From 14 films with (010) faces that contain oxygen, a crystal with a surface energy of 2.6 J/m², within 0.1 J/m², was sought. Each candidate was calculated individually with r2SCAN in VASP 6.6.1. Previously calculated values of the mean nearest-neighbour distance for the candidates are summarised below.

```
candidate,crystal structure,film,mean nearest-neighbour distance (Å)
SnSiO4(010),P2_12_12,4.9 Å,1.7209
Nb2O5(010),Pmmn,12.8 Å,1.8595
TiO2(010),Pbca,13.8 Å,1.8742
LiBO2(010),P2_1/c,8.7 Å,1.4842
LaCO(010),C2/m,7.9 Å,1.9414
ScOF(010),P2_1/c,10.2 Å,2.0301
ZrHfO4(010),Pc,15.7 Å,2.0203
ZrO2(010),P2_1/c,10.4 Å,2.0406
YNbO4(010),Imm2,13.2 Å,1.9349
SrSO3(010),P2_1/m,5.3 Å,1.7195
Na2SeO4(010),Fddd,5.2 Å,1.8477
MgZn2CdO4(010),Amm2,11.8 Å,1.9463
ZrGeO4(010),Cmmm,13.4 Å,1.9245
MgV2O6(010),C2/m,6.9 Å,1.7183
```

The choice was guided by earlier results for films with (010) faces that contain oxygen, in which a larger mean nearest-neighbour distance mostly went with a higher surface energy. Starting with TiO2(010), we obtained 1.2 J/m². As the last result was too low, the search moved to a larger mean nearest-neighbour distance and took ZrO2(010) (2.0406 Å), giving 2.6 J/m². This crystal was therefore the one sought, and the search ended.